Selecting from crystals that contain tin by mean nearest-neighbour distance

We search 13 crystals that contain tin for one with a mean nearest-neighbour distance of 2.44 Å to within 0.03 Å, running PBE calculations in GPAW one candidate at a time.

For every candidate, the mean atomic mass is already known and listed here.

```
candidate	structure	mean atomic mass (u)
SiGe3Sn2	Cmc2_1	81
ZrSnO4	Cmmm	46
Ba2SnO4	I4/mmm	65
LiTlSnSb2	P-4m2	115
MgAg4Sn	F-43m	96
Ca2ZrSnO6	P4/mmm	39
Si5Sn2Pb	Pm	73
SnS	rock salt	75
Na2MnSnTe4	Cm	91
Cu7Ag2Sn2Sb	P3m1	85
NiCuAgSn	Pmm2	87
Y2InSn5	I4/mmm	111
Si4Ge3Sn	Pm	56
```

Earlier results for crystals that contain tin show that those with a higher mean atomic mass mostly have a larger mean nearest-neighbour distance. We use this to guide the choice. The first candidate is NiCuAgSn, with a mean nearest-neighbour distance of 2.68 Å. We need to come down, so we try a lower mean atomic mass: Si5Sn2Pb at 73 u, which gives 2.47 Å. That meets the target of 2.44 Å, and this crystal is the one we were after.